Runs at different values of the share of Br replaced by I were performed with PBE in VASP in order to bring the density of CsAuBr3 (I4/mmm) to 5.203 g/cm³, within 0.009 g/cm³. Only the settings 0, 33.3, 50, 83.3 and 100 % could be sampled in the runs.

A first run at 83.3 % gives 5.224 g/cm³.

The result exceeds the target. The direction of change cannot be inferred from one run alone, so a second run is made at 100 %. It gives 5.269 g/cm³.

The previous step went in the wrong direction, so the next calculation is performed at 33.3 %, on the other side, and gives 5.146 g/cm³.

The last two runs define a straight line that meets the target near 64 %. The closest setting that can be used is 50 %, which gives 5.180 g/cm³.

Between the neighbouring settings 50 % and 83.3 %, the calculated values enclose the target of 5.203 g/cm³, yet neither is close enough to it. Of the two, 83.3 % is closer, giving 5.224 g/cm³. The target is estimated by linear interpolation to be reached near 67 %.

A complete list of the runs, arranged in the sequence in which they were carried out, is given in the table below.

```
share replaced (%)  density (g/cm³)
83.3                          5.224
100                           5.269
33.3                          5.146
50                            5.180
```